This section searches for the biaxial strain in the (100) plane that gives ZrHf2TiO8 (I-4) a density of 7.95 g/cm³, with a tolerance of 0.02 g/cm³. All runs use CHGNet 0.3.0+D3(BJ), as implemented in the chgnet package. Calculations are available only at -2.4, -1.2, 0, +1.2 and +2.4 %.

We start at 0 %, which gives 7.88 g/cm³. It is known that stretching a crystal usually lowers its density. With the value so far too low, the search moves to -2.4 %, which yields 8.09 g/cm³.

A linear estimate from the last two runs places the target near -0.8 %. The closest setting that can be run is -1.2 %, and it gives 7.96 g/cm³. The target value 7.95 g/cm³ is reached within the tolerance, which ends the search.

Below, the runs described in this section are listed in the order of execution.

| strain (%) | density (g/cm³) |
|---|---|
| 0 | 7.88 |
| -2.4 | 8.09 |
| -1.2 | 7.96 |